## A survey of crystals of space group P-43m that contain selenium for a target lattice thermal conductivity at 300 K

Calculations with VASP, using PBEsol, are performed candidate by candidate in order to find which of 13 crystals of space group P-43m that contain selenium has a lattice thermal conductivity at 300 K of 27.4 W/(m K), within 1.0 W/(m K). Previous calculations provide the transverse speed of sound for all of the candidates. These values are given below.

| candidate | transverse speed of sound (km/s) |
|---|---|
| Cd4SeS3 | 1.84 |
| Zn4Se3O | 2.29 |
| NaLi7Se4 | 2.78 |
| Mg3BeSe4 | 2.40 |
| Cd4Se3S | 1.69 |
| Cd4TeSe3 | 1.61 |
| Mg3HgSe4 | 1.79 |
| Mg3PbSe4 | 1.03 |
| NbCu3Se4 | 2.09 |
| Mg3ZnSe4 | 2.14 |
| MgBe3Se4 | 2.93 |
| Be4Te3Se | 2.94 |
| Zn4SeS3 | 2.71 |

For crystals of space group P-43m that contain selenium, previous results indicate that the lattice thermal conductivity at 300 K tends to be higher when the transverse speed of sound is higher. This tendency informs which candidate is tried.

First in line is Cd4Se3S, with a calculated lattice thermal conductivity at 300 K of 8.0 W/(m K). As the result falls short of the target, the next candidate should have a higher transverse speed of sound. Mg3BeSe4, with 2.40 km/s, yields 15.7 W/(m K). The next candidate, MgBe3Se4, has a higher transverse speed of sound, namely 2.93 km/s, since the last result was too low. Its value is 27.5 W/(m K). This crystal therefore meets the requirement, and the search is complete.